The question is at which biaxial strain in the (11-20) plane the minimum direct gap of ZnTe (P6_422) reaches 0.94 eV, within 0.01 eV. Calculations with r2SCAN in VASP answer it. Runs are available only at -3.6, -2.4, -1.2 and 0 %.

Starting at 0 %, the calculation gives 0.99 eV. The starting setting was the most extreme one available. Its value exceeded the target. Settings on the far side do not exist, so the search moved the other way. With -1.2 %, the value is 0.98 eV. The direction was right, and the step was too small. At -2.4 %, further on, the result is 0.94 eV. This is within the tolerance of the target, so the search stops.